**ZnHgBr4 (single layer): reaching a target effective hole mass by varying the biaxial strain in its plane**

Our aim is an effective hole mass of 0.924 mₑ for ZnHgBr4 (single layer), within 0.010 mₑ, by choosing the biaxial strain in its plane. We find the right setting through LDA calculations done with FLEUR. The crystal structures used here had been relaxed beforehand with PBEsol. Keep in mind that runs are possible at 0, +1.2, +2.4 and +3.6 % and at no other settings.

We begin at 0 %, which gives 0.728 mₑ. Since the first run sat at an extreme setting and gave too low a value, only one direction is left to search. The next run used +2.4 %. It gave 0.850 mₑ. Fitting a straight line to the last two points, we expect the target at roughly +3.9 %. The closest available choice, +3.6 %, yields 0.931 mₑ. With this, the target of 0.924 mₑ is met within the tolerance, and we stop.